We want to find the biaxial strain in the (110) plane at which GaAlAs2 (P-4m2) has a minimum direct gap of 0.856 eV, to within 0.020 eV. The calculations are done with PBE in the unnamed plane-wave code. No settings other than -3, -1.5, 0, +1.5 and +3 % can be used for a run.

At +3 %, the first calculation gives 0.472 eV. We started at the edge of the range of settings, and the value obtained there falls short of the target. This leaves only one side open. The second step therefore takes +1.5 %, and the calculation returns 0.667 eV. A straight line through the two latest points gives about 0.0 %. We run the nearest available setting, 0 %, and get 0.864 eV. Since this value is within the tolerance, we stop here, after three runs.